The question is which of 15 crystals of space group Cmc2_1 has a volume per atom of 11.1 Å³, within 0.7 Å³. The volume per atom is calculated one candidate at a time with PBE in GPAW 26.7.0. The table below lists the mean atomic mass of each candidate, which is already known.

| candidate | mean atomic mass (u) |
|---|---|
| MgTi2O5 | 25 |
| K3SbS4 | 46 |
| Al2InP3 | 44 |
| CdPb2As2 | 135 |
| K2S3 | 35 |
| AlIn2N3 | 50 |
| Al2GaAs3 | 58 |
| Si5Ge | 36 |
| AlB2N3 | 15 |
| Al2InN3 | 35 |
| Ge3N2O3 | 37 |
| Ag2GeS3 | 64 |
| MgZnCdO3 | 42 |
| Al2InAs3 | 66 |
| Ge2N2O | 38 |

Within crystals of space group Cmc2_1, the mean atomic masses and volumes per atom from earlier results mostly rise together. A higher mean atomic mass thus points to a larger volume per atom. This guides which candidate is tried next. Candidate one is Si5Ge. Its calculated volume per atom is 22.6 Å³. The value is above the target. The next candidate needs a lower mean atomic mass. AlB2N3 has 15 u and gives 7.3 Å³. A straight line through the last two results puts the target at a mean atomic mass of about 20 u. Of the crystals left, MgTi2O5 comes nearest with 25 u, and it gives 11.7 Å³. This crystal meets the requirement. The search ends after three runs.